Identification of a crystal of prescribed defect formation energy among point defects in crystals that contain gallium

The question is which of 15 point defects in crystals that contain gallium has a defect formation energy of 3.141 eV, within 0.200 eV. Candidates were calculated one after another with r2SCAN using the unnamed code.

The following table gives the outward shift of the neighbours of the candidates, taken from earlier calculations.

```
candidate    crystal structure                                                       defect  mean outward shift of neighbours (Å)
Ga6PN5                      Cm                    N vacancy (site 2 of 5), cell of 23 atoms                                 -0.09
LaMgGa                   P-62m  La-on-Ga antisite (next to 6 La and 3 Mg), cell of 27 atoms                                  0.11
AlGaCu2Se4                 I-4                                 Al vacancy, cell of 39 atoms                                 -0.11
GaInS3                     R3c                                 Ga vacancy, cell of 39 atoms                                  0.12
AlGaAsN                   P3m1                                  N vacancy, cell of 35 atoms                                 -0.12
Ga3InO6                     Cm                    O vacancy (site 1 of 6), cell of 29 atoms                                 -0.06
Al3GaIn2As6               C2/m                                 In vacancy, cell of 35 atoms                                 -0.12
ZnAl3GaCdO8                R3m                                 Al vacancy, cell of 27 atoms                                  0.19
AlGa3In2As6                 Cm            Ga-on-In antisite (site 1 of 2), cell of 36 atoms                                 -0.14
AlGaCu2S4                  I-4                   Cu vacancy (site 2 of 2), cell of 31 atoms                                 -0.06
GaInO3                     R32                          Ga-on-In antisite, cell of 40 atoms                                 -0.12
AlGaBi2                   P3m1                                 Al vacancy, cell of 35 atoms                                 -0.32
Al2Ga4PN5                 P3m1                    N vacancy (site 3 of 5), cell of 35 atoms                                 -0.16
Ga2In2Sb3As                 Cm                  Ga vacancy (next to 4 Sb), cell of 31 atoms                                 -0.30
Al2GaInN4                P-42m                                 In vacancy, cell of 63 atoms                                  0.04
```

Earlier results for point defects in crystals that contain gallium show that those with a larger outward shift of the neighbours mostly have a higher defect formation energy. This relation was used to guide the choice of candidates.

For the N vacancy in AlGaAsN, the first candidate, the calculation gave 1.806 eV. As the value fell short of the target, the O vacancy in Ga3InO6, whose outward shift of the neighbours is larger at -0.06 Å, was calculated next and gave 4.633 eV. By a linear estimate from the two latest results, the target corresponds to an outward shift of the neighbours of about -0.09 Å. The closest remaining candidate, the N vacancy in Ga6PN5 at -0.09 Å, yielded 3.202 eV. With this, the sought crystal was found after three runs in total.